Target: a band gap of 7.6 eV (tolerance 0.3 eV) among 12 crystals that contain fluorine. I run r2SCAN+D3(BJ)-ATM in the unnamed code on one candidate after another.

From earlier calculations I already have the volume per atom of each candidate:

```
candidate           volume per atom (Å³)
CF4 (C2/c)                          12.7
TiCl2F2 (Cmmm)                      22.7
RbSbF6 (R-3)                        15.7
Au2BrF (I4_1md)                     22.2
SrF2 (fluorite)                     16.1
InAuF4 (Cmmm)                       16.8
Li4ClF3 (Pm-3m)                     10.4
NaF (rock salt)                     11.9
Ti3Br4Cl2F6 (C2/m)                  23.9
KCaCO3F (P-6m2)                     14.1
SbI3Cl5F3 (P1)                      30.3
CuHClF (R3m)                        16.9
```

My choice follows earlier results for crystals that contain fluorine, in which a larger volume per atom mostly came with a smaller band gap.

First candidate: RbSbF6. Its band gap comes out as 6.3 eV. Below target, so I go to KCaCO3F, with a smaller volume per atom of 14.1 Å³, and get 5.0 eV. Against the rule of thumb, KCaCO3F takes me further from the target. The volume per atom alone does not decide it, and I go on. Since the value is too low, I pick Li4ClF3, whose volume per atom is smaller at 10.4 Å³. Result: 8.6 eV. Drawing a straight line through the last two points, I expect the target near a volume per atom of 11.4 Å³. I take NaF (11.9 Å³) and get 7.4 eV. This is the crystal sought. Search finished after four runs.